Which of 13 crystals of the CsCl type has a linear thermal expansion coefficient at 300 K of 16.04 ×10⁻⁶/K, within 0.40 ×10⁻⁶/K? To answer this, we calculated the linear thermal expansion coefficient at 300 K of the candidates one at a time, with PET-OMAD-S in UPET. As a starting point, the Debye temperature of each candidate, obtained in earlier calculations, is given in the table below.

| candidate | elastic Debye temperature (K) |
|---|---|
| GaRh | 339.98 |
| LuMg | 213.60 |
| YRh | 244.30 |
| ScAg | 275.43 |
| ScZn | 359.52 |
| TiFe | 513.31 |
| TaMo | 257.70 |
| FeSi | 654.62 |
| YIn | 210.43 |
| AlCo | 625.33 |
| ReW | 287.91 |
| SrLi | 187.39 |
| ScIr | 302.75 |

Among crystals of the CsCl type, a higher Debye temperature has generally gone together with a smaller linear thermal expansion coefficient at 300 K in earlier results, so the search was steered accordingly.

1. A first calculation, for YRh, yielded a linear thermal expansion coefficient at 300 K of 10.65 ×10⁻⁶/K.
2. Since the value lay below the target, the next candidate was SrLi, which has a lower Debye temperature of 187.39 K, and its calculation returned 29.02 ×10⁻⁶/K.
3. A straight line through the last two results puts the target at a Debye temperature of about 227.60 K. Of the remaining candidates, LuMg comes nearest with 213.60 K, and it gave 14.59 ×10⁻⁶/K.
4. The result was too low. We therefore chose a candidate with a lower Debye temperature, YIn with 210.43 K, and obtained 16.14 ×10⁻⁶/K.

This is the crystal that was sought, so the search ended here after four runs.